# Tuning the band gap of Mg7ZnO8 (P2/m) by pressure

The pressure is sought at which the band gap of Mg7ZnO8 (P2/m) comes to 3.91 eV, to within 0.01 eV. Runs use PBE+D3(BJ) with SIESTA 5.4.2. The entries for this crystal cover 0, 1.5, 3 and 4.5 GPa and no other settings.

The first run, at 1.5 GPa, gives 3.84 eV. Too low so far. A second run at 3 GPa fixes the direction and gives 3.91 eV. The result meets the target of 3.91 eV within the tolerance. The search is complete.